The question here is which thickness of a film with (10-10) faces sets the density of states near the Fermi level of MnSb (NiAs type) to 0.62 states/eV per atom, within 0.01 states/eV per atom, and we answer it with PBEsol calculations in VASP. The available settings are 3.4, 6.9, 10.3 and 13.8 Å, and no others.

The search begins at 3.4 Å, where the result is 0.44 states/eV per atom.

A first result below the target at the outermost setting leaves only one direction open. The search therefore turns to 10.3 Å and finds 0.62 states/eV per atom. The result meets the target within the tolerance, and the search stops after two runs.